Sought: the pressure that brings the maximum zone-centre phonon frequency without LO shift of CuPd2Sn (P4/mmm) to 219 cm⁻¹, within 1 cm⁻¹. Each run uses r2SCAN in the unnamed code. Runs are restricted to 0, 2, 4 and 6 GPa, and the search is confined to these settings.

The search begins at 0 GPa, with a result of 200 cm⁻¹. Since the first run already used an end setting and fell short, the remaining candidates all lie on one side of it. Of these, 2 GPa was tried next and gave 206 cm⁻¹. A straight line through the last two runs reaches the target at about 6.3 GPa. The nearest available setting, 6 GPa, gives 219 cm⁻¹. At 6 GPa, the value of 219 cm⁻¹ meets the target of 219 cm⁻¹, after three runs in all.

Each run mentioned above appears in the table below, listed in the order it was made.

```
pressure (GPa)  max. phonon at Γ, no LO shift (cm⁻¹)
0                                                200
2                                                206
6                                                219
```